Progress on adjusting biaxial strain in the (0001) plane to bring the volume per atom of TiWSeS3 (P3m1) to a target value

Using PBE+D3(BJ) in GPAW, we search for the biaxial strain in the (0001) plane that brings the volume per atom of TiWSeS3 (P3m1) to 18.697 Å³, accepting any result within 0.050 Å³. Only the settings -0.75, 0, +0.75 and +1.5 % are available for runs.

The first run, at 0 %, gives 18.359 Å³. Our current value was too low. Physics helps here: stretching a crystal usually gives it more volume. That fixes the side of the next setting, +0.75 %, and the run there gave 18.583 Å³. Since the last step did not go far enough, the next setting is +1.5 %, further in the same direction, with a result of 18.810 Å³. No available setting meets the tolerance. The neighbours +0.75 % and +1.5 % bracket the target of 18.697 Å³, yet both miss it. Of the two, +1.5 % comes closest with 18.810 Å³, and interpolating linearly between them puts the target near +1.13 %.